I looked for the strain along [0001] under uniaxial stress at which the maximum zone-centre phonon frequency without LO shift of SiGe (P3m1) hits 469.8 cm⁻¹ (tolerance 1.0 cm⁻¹), using PET-OMat-S in UPET 0.3.1. Runs are only available at -0.75, 0, +0.75 and +1.5 %.

At -0.75 % the result is 471.7 cm⁻¹. The value from the first run, at the edge of the available settings, is too high. That leaves one direction only, and 0 % gives 466.6 cm⁻¹. There is no setting that hits 469.8 cm⁻¹. It falls between the results of the adjacent settings -0.75 % and 0 %, both outside the tolerance. Closest: -0.75 %, with 471.7 cm⁻¹. By linear interpolation the target corresponds to about -0.47 %.